We seek the biaxial strain in the (0001) plane at which Ga2TeSe (R3m) has a band gap of 0.26 eV, to within 0.01 eV. The band gap is calculated with LDA using Quantum ESPRESSO. Before the calculations, each structure was relaxed using PBE+D3(BJ). Consider only -2, -1, 0 and +1 %, since runs at any other setting are not possible here.

The run at 0 % returns 0.19 eV.

Since the value is too low and one run does not fix the direction, a second point is taken at +1 %. It gives 0.16 eV.

Drawing a straight line through the last two results puts the target near −2.3 %. The closest setting available is −2 %. It gives 0.36 eV.

The target is bracketed by −2 % and 0 %. At −1 %, inside this interval, the calculation gives 0.26 eV.

The value is accepted. In total, four runs were made.